### Searching crystals of space group Pm that contain nitrogen for a chosen density

We search 10 crystals of space group Pm that contain nitrogen for a density of 5.047 g/cm³, within 0.100 g/cm³. Candidates are calculated one by one with PBEsol in SIESTA 5.4.2. We already have the mean atomic mass for all candidates. The table lists it.

```
candidate	mean atomic mass (u)
Ga2In6As7N	85.4
Hf3Si2GeN8	55.5
Si2GeSn3N8	42.6
AlGa3As3N	59.4
YAlGa2N4	38.9
Hf2Si2GeSnN8	51.2
GaIn3As2N2	74.0
Si3Pb3N8	58.4
Zr3Si3N8	33.6
ScAl3N4	22.7
```

Among crystals of space group Pm that contain nitrogen, those with a higher mean atomic mass mostly have a higher density, according to earlier results. The search follows this.

The first candidate is Si2GeSn3N8. Its density comes out as 5.252 g/cm³.

This lies above the target. We move to a lower mean atomic mass and pick Zr3Si3N8 (33.6 u). It gives 4.107 g/cm³.

A linear estimate from the last two points gives a mean atomic mass of about 41.0 u. Of those left, YAlGa2N4 comes nearest, with 38.9 u. It gives 5.071 g/cm³.

So this crystal is the one. The search took three runs.